We search 11 crystals of space group Imm2 for a formation energy of −0.6164 eV/atom, allowing 0.0300 eV/atom either way. One candidate at a time, the formation energy is calculated with PBE in VASP 6.6.1.

The table below gives the mean nearest-neighbour distance for each candidate, taken from earlier calculations.

```
candidate,mean nearest-neighbour distance (Å)
AlGa2In2Sb5,2.73
SiPb2,2.78
Cd3TeSeS,2.67
MnGe3Se2S2,2.62
LaNdAl2Si2,2.71
HfTi4C2N3,2.14
TaWN2,2.21
Ga2SeS2,2.35
In7Sb3As3P,2.72
GeBi2Te2Se2,2.79
LuAlGaN3,2.10
```

Among crystals of space group Imm2, a larger mean nearest-neighbour distance usually goes with a higher formation energy, according to earlier results. This helps us decide which candidate to try next. The search opens with Cd3TeSeS, whose calculated formation energy is −0.5485 eV/atom. Too high. The next candidate should have a smaller mean nearest-neighbour distance, so we pick MnGe3Se2S2, with 2.62 Å, and get −0.2477 eV/atom. With MnGe3Se2S2 we ended up further from the target, contrary to the rule of thumb. Clearly mean nearest-neighbour distance does not decide everything, and we continue. We are too high, which points to a crystal with a smaller mean nearest-neighbour distance. With 2.35 Å, Ga2SeS2 fits, and it gives −0.6184 eV/atom. With that, this crystal meets the target of −0.6164 eV/atom, and no further candidates need checking.